### Strain along [100] under uniaxial stress and the volume per atom of Zn7Se6S (Imm2)

We seek the strain along [100] under uniaxial stress at which Zn7Se6S (Imm2) has a volume per atom of 22.026 Å³, within 0.020 Å³. The answer comes from PBEsol calculations in VASP. Only the settings -1.2, 0, +1.2 and +2.4 % are available for runs.

We start at 0 %. The result is 21.926 Å³. A value that is too low calls for a change of setting. Since stretching a crystal usually gives it more volume, the change went toward +2.4 %. This gave 22.126 Å³. A straight line through the last two runs reaches the target at about +1.2 %. The nearest available setting is +1.2 %. It gives 22.028 Å³. The value falls within the tolerance. The search took three runs in all.

The runs are collected below in the order in which they were done.

```
strain (%)  volume per atom (Å³)
0                         21.926
2.4                       22.126
1.2                       22.028
```